The aim is to determine at which share of Pb replaced by Sn the longitudinal speed of sound of PbTe (rock salt) reaches 3.16 km/s, within 0.02 km/s. This is addressed with calculations at the PET-OMAD-S level in UPET. Calculations are available only at 0, 25, 50, 75 and 100 %.

The search begins at 50 %, where the result is 3.08 km/s. The value is too low, and one run alone does not indicate the direction of change. A second run at 0 % is therefore made, giving 2.82 km/s.

A linear estimate from the last two runs places the target at about 65 %. The run is made at 75 %, the nearest available setting, and gives 3.17 km/s. This lies within the tolerance, and no further runs are required.